### Search for a given minimum direct gap among crystals that contain titanium

Which of 12 crystals that contain titanium has a minimum direct gap of 2.216 eV, within 0.080 eV? Candidates are calculated one after another with PBE in SIESTA. Below, the formation energy of each candidate is given as found in earlier calculations.

| candidate | formation energy (eV/atom) |
|---|---|
| Ba3HfTi2O9 (P4mm) | −3.314 |
| BaSrTi2O6 (Pmm2) | −3.275 |
| ZrHfTi2O8 (Pm) | −3.201 |
| SrTi2SnO6 (P4/mmm) | −2.864 |
| SrTiAl2O6 (P4/mmm) | −2.699 |
| ZrTiO4 (P2/c) | −3.278 |
| K2TiPbO4 (I-4m2) | −1.720 |
| Mg2TiSnO6 (P4/mmm) | −2.058 |
| ZrHfTi2O8 (Imm2) | −3.280 |
| ZrTiO4 (Pmma) | −3.278 |
| Ba2Ti2SO5 (Pmm2) | −2.861 |
| ZrHf2TiO8 (P2) | −3.476 |

Earlier results for crystals that contain titanium show that those with a higher formation energy mostly have a smaller minimum direct gap. This guides the choice among the candidates.

Starting with SrTi2SnO6 gives 1.686 eV. With the result too low, BaSrTi2O6 is chosen for its lower formation energy of −3.275 eV/atom. It returns 2.210 eV. That value meets the target of 2.216 eV, so this crystal is the one looked for.